### Dependence of the lattice parameter a of AlGaIn2O6 (R3) on the pressure

The aim is to find the pressure at which the lattice parameter a of AlGaIn2O6 (R3) reaches 5.180 Å, within 0.003 Å. Calculations with PBE+D3 in CP2K 2026.2 are used to answer this. Calculations are available only at the settings 0, 2, 4, 6 and 8 GPa.

A first calculation at 0 GPa gives a value of 5.225 Å. It is established that pressure usually shortens the lattice parameters. Since the value so far is too high, the search moved to 2 GPa, where the calculation gave 5.209 Å. A linear estimate from the last two results places the target near 5.6 GPa. The closest setting that can be used is 6 GPa, and it yields 5.179 Å. This meets the target of 5.180 Å within the tolerance, and the search concludes after three runs.